The density of Al2GaInO6 (R3) as a function of biaxial strain in the (0001) plane

Calculations with PBE in VASP are used to answer one question: at which biaxial strain in the (0001) plane does Al2GaInO6 (R3) reach a density of 5.33 g/cm³, within 0.01 g/cm³? Only a fixed set of settings can be run: 0, +1, +2 and +3 %.

Our first run is at +1 %. It yields 5.47 g/cm³. Here the result is too high. Since stretching a crystal usually lowers its density, we can tell where to look rather than guess. The next run uses +2 %, and it yields 5.40 g/cm³.

Drawing a straight line through the last two results, we expect the target near +3.0 %. We run at +3 %, the closest setting available, and obtain 5.33 g/cm³. That is close enough to 5.33 g/cm³, and we can stop here.